Searching crystals that contain lanthanum for a target density of states near the Fermi level

We look for a density of states near the Fermi level of 0.30 states/eV per atom, within 0.02 states/eV per atom, among 11 crystals that contain lanthanum. Each candidate is calculated in turn with r2SCAN in VASP. Structural relaxation was done first, with PBEsol, and the calculations here were run on the resulting structures.

Below, the candidates are listed with their known mean atomic masses.

```
candidate          structure  mean atomic mass (u)
LaCu2                 P6/mmm                 88.67
LaAl2Ag               P4/nmm                 75.19
La2MnFeO6                R-3                 48.46
NaLaTi2Se6            P4/mmm                 73.15
LaIrSi3                 I4mm                 83.08
LaSi                    Pnma                 83.50
LaTiO3      cubic perovskite                 46.95
La2CCl                  R-3m                 81.32
La3Al             Cu3Au type                110.93
LaIn3Si2              P6/mmm                 89.92
La2HfCuS6              Fm-3m                 71.22
```

In previous results for crystals that contain lanthanum, the density of states near the Fermi level is mostly higher when the mean atomic mass is higher. That trend guides which candidate to try. The first candidate is LaIn3Si2, with a density of states near the Fermi level of 0.54 states/eV per atom. Too high, so a lower mean atomic mass is wanted next. LaAl2Ag, with 75.19 u, gives 0.41 states/eV per atom. Above the target. Next is La2HfCuS6, with a mean atomic mass of 71.22 u, which is lower. The calculation gives 0.30 states/eV per atom. That matches the target 0.30 states/eV per atom within the tolerance, and the search ends after three runs.